We screen 9 crystals that contain carbon for a density of states at the Fermi level of 0.254 states/eV per atom, within 0.006 states/eV per atom, calculating one candidate after another with PBE in CP2K. All structures had been relaxed with PBEsol before these calculations. The candidates, with their known mean atomic mass:

```
candidate   structure  mean atomic mass (u)
SiGeC            P3m1                  37.6
GePbC            P3m1                  97.3
GeSnC            P3m1                  67.8
Ti4In2CO        P-3m1                  56.1
TaSiC2         P6_3mc                  58.3
TiC          P6_3/mmc                  29.9
Si5Ge2Sn2C       Imm2                  53.5
Ti2CN          P4/mmm                  30.4
ZrNbCN         P4/mmm                  52.5
```

Earlier results for crystals that contain carbon show that those with a higher mean atomic mass mostly have a higher density of states at the Fermi level, which guides the choice.

The first candidate is Ti2CN, with a density of states at the Fermi level of 0.309 states/eV per atom.

Too high, so we move to a lower mean atomic mass: TiC, with 29.9 u, gives 0.253 states/eV per atom.

This is within tolerance of the target, 0.254 states/eV per atom, so this crystal is the one sought. The search took two runs.